The task is to find, among 8 crystals of space group R-3m, a crystal whose minimum direct gap is 4.551 eV, allowing a deviation of 0.100 eV. We calculate the candidates one after another with TASK in GPAW. Before these calculations were made, the structures were relaxed with PBE.

We already know the mean atomic mass of all candidates. It is listed below.

| candidate | mean atomic mass (u) |
|---|---|
| Rb3Au3Sb2 | 136 |
| Pb2SeS | 131 |
| SrCN2 | 32 |
| NaLuS2 | 66 |
| Li2BrCl | 32 |
| KLuS2 | 70 |
| MgCdS2 | 50 |
| CsLuS2 | 93 |

Earlier results for crystals of space group R-3m show that those with a higher mean atomic mass mostly have a smaller minimum direct gap. We use this trend to guide our choice. We begin with Rb3Au3Sb2. Its minimum direct gap comes out as 2.305 eV. Because this is too low, the next run is for CsLuS2, a crystal with a lower mean atomic mass (93 u). It yields 4.281 eV. This is too low, so we next choose a crystal with a lower mean atomic mass: NaLuS2, whose mean atomic mass is 66 u. It gives 4.597 eV. This crystal therefore meets the target of 4.551 eV, and the search is complete. It took three runs.